Calculations with PET-OMat-S in UPET 0.3.1, one candidate at a time, are used to find which of 12 crystals of space group R3m has a longitudinal speed of sound of 4.00 km/s, within 0.10 km/s. The table below lists the candidates with their mean atomic mass, which is already known.

```
candidate   mean atomic mass (u)
Al3Ga2As4P                  55.1
TiTaW5Mo                   155.5
YZnFeO4                     39.2
Sc2Al2InN5                  32.9
InAuTeSe                   129.6
AlGa3Sb3P                   79.1
PtGeTeS                    106.8
GaCdAsSe                    84.0
MgCd4Se5                    86.9
Mn2NiAuSb2                 101.5
In4Sb2PN                    93.5
ZrMoSiC                     56.8
```

Among crystals of space group R3m, a higher mean atomic mass mostly goes with a lower longitudinal speed of sound, according to earlier results. This helps us choose the next candidate. The first candidate is InAuTeSe, and its longitudinal speed of sound comes out as 2.70 km/s. Too low. We therefore choose Mn2NiAuSb2, whose mean atomic mass is lower (101.5 u), and find 3.86 km/s. The linear estimate from the last two results is a mean atomic mass of about 98.1 u. We take In4Sb2PN, whose mean atomic mass of 93.5 u is nearest, and obtain 3.18 km/s. Here the guide fails, since In4Sb2PN moved away from the target. The mean atomic mass is only part of the story, so we keep searching. We are below the target, so we move to AlGa3Sb3P, with a lower mean atomic mass of 79.1 u. Its result is 4.39 km/s. From a straight line through the last two results we estimate a mean atomic mass of 83.7 u. The nearest candidate left is GaCdAsSe, with 84.0 u, giving 3.96 km/s. This crystal meets the requirement, and we stop here after five runs.